# Searching crystals of space group Cmmm for a given bulk modulus

The bulk modulus is to be 172 GPa, within 8 GPa, for one of 10 crystals of space group Cmmm. Candidates are calculated singly with PET-MAD-S 1.6, using UPET 0.3.1. Earlier calculations give the mean nearest-neighbour distance of each candidate, listed below.

| candidate | mean nearest-neighbour distance (Å) |
|---|---|
| TiSeO4 | 1.9757 |
| Sr3PbF8 | 2.5141 |
| Al7Ir | 2.7352 |
| VMoGe4 | 2.6562 |
| TaW | 2.7959 |
| ZrHf5C2N4 | 2.2609 |
| Mg6Te5Se | 2.8720 |
| Cs4Br3Cl | 3.6723 |
| AlRe2B2 | 2.1068 |
| CsPbCl2F | 2.8361 |

For crystals of space group Cmmm, earlier results show the bulk modulus is mostly lower where the mean nearest-neighbour distance is larger. That points the way.

First, CsPbCl2F: 23 GPa.

The value is too low. Moving to a smaller mean nearest-neighbour distance, AlRe2B2 (2.1068 Å) gives 318 GPa.

Linearly, the target corresponds to a mean nearest-neighbour distance of about 2.4677 Å. Among the remaining crystals, Sr3PbF8, with 2.5141 Å, is nearest. It gives 74 GPa.

A linear estimate from the last two results gives a mean nearest-neighbour distance of roughly 2.3505 Å. The closest remaining candidate is ZrHf5C2N4, at 2.2609 Å, which gives 219 GPa.

After four runs, the search ends without a match. The results and the guiding rule place the wanted mean nearest-neighbour distance between 2.2609 Å and 2.5141 Å, but no remaining candidate lies within these bounds. Closest was ZrHf5C2N4, with 219 GPa.